The aim was to find, among 14 crystals of two elements, a crystal with a shear modulus of 118 GPa within 5 GPa. Calculations used PBEsol in VASP, one candidate after another.

The table below lists the volume per atom of each candidate from earlier calculations.

```
candidate    structure  volume per atom (Å³)
La2Bi           I4/mmm                32.704
TaMo2             Fmmm                15.992
CsF           P6_3/mmc                31.796
Zr3Pd5          P4/mmm                17.131
PbBr2             Pnma                29.797
AlN        zinc blende                10.486
TaW              Fd-3m                16.506
YNb            WC type                22.477
AuSn            P4/mmm                21.139
Ti2Sn         P6_3/mmc                17.679
YSn3        Cu3Au type                25.059
Al3Ni            P-6m2                14.242
NbW3             Fm-3m                16.058
RhSe2             Pa-3                17.918
```

We guided the choice by a trend seen in earlier results for crystals of two elements. Those with a larger volume per atom mostly show a lower shear modulus.

The first candidate is AuSn. Its shear modulus is 6 GPa. To raise the result, we chose AlN, whose volume per atom is smaller (10.486 Å³). This gives 120 GPa. Its value matches 118 GPa within the tolerance, so this crystal is the one we looked for.